This section describes a search among 11 films that contain nitrogen for one whose density of states near the Fermi level equals 0.664 states/eV per atom, within 0.020 states/eV per atom. Each candidate is calculated individually with PBE in VASP.

Values of the mean nearest-neighbour distance from earlier calculations are available for each candidate and are shown in the table below.

| candidate | crystal structure | film | mean nearest-neighbour distance (Å) |
|---|---|---|---|
| ZrTi4N5(001) | Immm | 7.6 Å | 2.0296 |
| HfTi2N3(10-10) | P-3m1 | 8.0 Å | 2.0333 |
| Ru2N(11-20) | R-3m | 5.5 Å | 1.8808 |
| Ta2Nb2CN3(11-20) | P3m1 | 7.5 Å | 2.1377 |
| HfTiVN3(010) | Imm2 | 4.4 Å | 2.0982 |
| ZrHfCN(11-20) | P3m1 | 9.6 Å | 2.1950 |
| ZrInCN(110) | P4/mmm | 9.3 Å | 2.2148 |
| TiNb2CN2(110) | I4mm | 4.4 Å | 2.0938 |
| VMoN2(10-10) | P-3m1 | 7.3 Å | 2.0331 |
| VN(11-20) | WC type | 8.2 Å | 1.9960 |
| Zr3CN2(001) | I4/mmm | 14.0 Å | 2.2724 |

For films that contain nitrogen, previous results indicate that the density of states near the Fermi level is mostly lower where the mean nearest-neighbour distance is larger. The next candidate is chosen on this basis.

The search begins with ZrTi4N5(001). Its density of states near the Fermi level is calculated to be 0.559 states/eV per atom. Since the result falls short of the target, the next candidate should have a smaller mean nearest-neighbour distance. VN(11-20), at 1.9960 Å, is selected and yields 0.650 states/eV per atom. The value agrees with the target of 0.664 states/eV per atom within the tolerance, so this crystal is the one being looked for.